## MgF2 (fluorite): matching a target minimum direct gap by adjusting the strain along [110] under uniaxial stress

This search asks which strain along [110] under uniaxial stress gives MgF2 (fluorite) a minimum direct gap of 6.80 eV, within 0.01 eV. The calculations are done with PBE in GPAW. Runs can be done at -3, -2, -1 and 0 %, but not at any setting in between or beyond.

At 0 %, the first result is 6.82 eV.

The first run used the setting at one end of the range, and its value came out too high. That leaves only settings on one side, so the next run uses -1 %. It gives 6.79 eV. This run at -1 %, with 6.79 eV, is close enough to 6.80 eV, and the search ends here after two runs.